A target maximum zone-centre phonon frequency without LO shift among crystals that contain caesium

We look for a crystal among 13 crystals that contain caesium whose maximum zone-centre phonon frequency without LO shift is 299 cm⁻¹, to within 30 cm⁻¹. Candidates are calculated one by one with MACE-MPA-0 in MACE.

We already have the bulk modulus of every candidate from earlier calculations. These values are:

| candidate | bulk modulus (GPa) |
|---|---|
| CsGaCl3 (cubic perovskite) | 32 |
| CsNaCd8Sb6 (Pmmm) | 21 |
| CsYNi4As4 (C2/m) | 44 |
| Cs2Rb2Br2O (I4/mmm) | 13 |
| CsLiTaNbO6 (R3m) | 88 |
| CsKI2 (P-3m1) | 10 |
| CsV2P2 (I4/mmm) | 46 |
| Cs2TaNbO6 (Fm-3m) | 166 |
| Cs3PtO2 (P4_2/mnm) | 26 |
| CsGaRe2O6 (P4/mmm) | 148 |
| Cs2ScInH6 (Fm-3m) | 26 |
| CsLi6BiO6 (R-3m) | 86 |
| CsCa4AsO3 (P-6m2) | 35 |

The choice is guided by what earlier results show for crystals that contain caesium: where the bulk modulus is higher, the maximum zone-centre phonon frequency without LO shift is mostly higher as well. The first candidate is CsNaCd8Sb6, whose maximum zone-centre phonon frequency without LO shift comes out at 133 cm⁻¹. Too low. Moving to a higher bulk modulus, the search takes CsV2P2, at 46 GPa, which returns 348 cm⁻¹. Drawing a straight line through the last two results, we expect the target near a bulk modulus of 40 GPa. CsYNi4As4, with 44 GPa, is the nearest remaining candidate and gives 290 cm⁻¹. This is the crystal we were looking for, and the search ends here.